For H9C11O (P-1), the pressure is varied until the volume per atom comes within 0.06 Å³ of 8.89 Å³. All runs use rVV10 in the unnamed plane-wave code. Only 0, 0.5, 1 and 2 GPa can be used as settings.

The first calculation is done at 2 GPa. It gives 8.10 Å³. A value that is too low calls for a change of setting. It is known that pressure lowers the volume per atom. This points to 0.5 GPa. With 0.5 GPa, the value is 8.68 Å³. By a straight line through the last two results, the target lies at about -0.04 GPa. 0 GPa is the nearest setting that can be used. It gives 9.00 Å³. The results for 0 GPa and 0.5 GPa lie on either side of 8.89 Å³. These two settings are neighbours, so nothing lies between them. Neither is close enough. 0 GPa comes closest, with 9.00 Å³. Interpolating in a straight line gives about 0.17 GPa.

The following table collects the runs discussed above, from first to last.

| pressure (GPa) | volume per atom (Å³) |
|---|---|
| 2 | 8.10 |
| 0.5 | 8.68 |
| 0 | 9.00 |